We seek, among 13 crystals that contain aluminium, a crystal whose band gap equals 4.271 eV to within 0.100 eV, calculating the band gap of each candidate in turn with CP2K 2026.2 using LDA. Structural relaxation preceded the calculations and was performed with PBE. Each candidate's mean atomic mass, known from the outset, is collected in the table that follows.

| candidate | structure | mean atomic mass (u) |
|---|---|---|
| ZnAl2O4 | spinel | 26.2 |
| Sc2AlGaIn2N6 | Cm | 41.7 |
| Al3Cu3N2F6 | P-4m2 | 29.5 |
| Ti4Al3Ga | Pmmm | 42.8 |
| AlGa3InSb5 | R3m | 96.0 |
| Al2FeCo3 | P-3m1 | 47.8 |
| ScAlO3 | R32 | 24.0 |
| AlNi2Cu3 | Pm | 55.8 |
| Al3In2N5 | R-3m | 38.1 |
| Al4GaIn2P7 | Imm2 | 44.6 |
| Sc4AlInN6 | C2/m | 33.8 |
| Ti2AlN | P6_3/mmc | 34.2 |
| Sc3AlN4 | Pm | 27.2 |

For crystals that contain aluminium, earlier results show that the mean atomic mass and the band gap mostly move in opposite directions, with a higher mean atomic mass usually coinciding with a smaller band gap, and the search made use of this.

1. The first candidate is Al3Cu3N2F6, whose band gap comes out as 0.000 eV.
2. Because the last value is too low, ZnAl2O4 is chosen next for its lower mean atomic mass of 26.2 u, yielding 3.721 eV.
3. Since the target is undershot, the next candidate is ScAlO3, whose mean atomic mass is lower at 24.0 u, and it returns 4.231 eV.

As this result meets the target within the tolerance, this crystal is the one being looked for, and the search was complete after three runs.